This search goes through 13 crystals of space group P4/mcc that contain arsenic to find a formation energy of -0.515 eV/atom, within 0.020 eV/atom. One candidate is calculated at a time, using PBE in VASP. For each candidate, the volume per atom is already known from previous calculations. The table lists these values.

| candidate | volume per atom (Å³) |
|---|---|
| V4NiAs | 13.52 |
| Hf4MnAs | 19.34 |
| MnMo4As | 14.99 |
| Ti4CrAs | 16.26 |
| Nd4NiAs | 27.47 |
| V4CoAs | 13.48 |
| Hf4NiAs | 18.69 |
| V4CuAs | 13.80 |
| Ta4NiAs | 16.40 |
| Er4CoAs | 23.81 |
| Dy4NiAs | 24.84 |
| Ti4MnAs | 16.15 |
| Zr4MnAs | 19.79 |

In crystals of space group P4/mcc that contain arsenic, as earlier results show, the formation energy mostly falls as the volume per atom rises: a larger volume per atom goes with a lower formation energy. This guides the search.

1. For a start, Dy4NiAs is taken. Its formation energy is -0.546 eV/atom.
2. Since the value is too low, Er4CoAs is chosen next for its smaller volume per atom, 23.81 Å³. It gives -0.509 eV/atom.

This is the crystal the search was aiming for.